Question: at which strain along [001] under uniaxial stress does the uniaxial stress of SiO2 (C222_1) come to 0.35 GPa, within 0.09 GPa? I answer it with PBE calculations in ABINIT. I have no settings other than -2, -1, +1 and +2 % to work with.

First run, at -2 %: -1.09 GPa. So far the result is too low. I know that more stretching needs more tensile stress. That points to +1 %, and there I got 0.33 GPa. That meets the target: +1 %, with 0.33 GPa.